## Which strain along [111] under uniaxial stress sets the band gap of ZnTe (zinc blende) to a given value

Target: band gap of ZnTe (zinc blende) equal to 2.16 eV within 0.01 eV, varying strain along [111] under uniaxial stress. Method HSE06, code VASP. All calculations use structures relaxed previously with r2SCAN. Only 0, +0.5, +1 and +1.5 % can be run, and nothing in between.

First run, at +1 %: 2.19 eV. Above the target, and one run cannot tell which way to move. At +0.5 %: 2.22 eV.

From a linear estimate the target lies at about +1.50 %, so next is +1.5 %, the closest available. It gives 2.16 eV. This meets the target within the tolerance. Total: three runs.

Each run mentioned above is listed below, in the order it was performed.

```
strain (%),band gap (eV)
1,2.19
0.5,2.22
1.5,2.16
```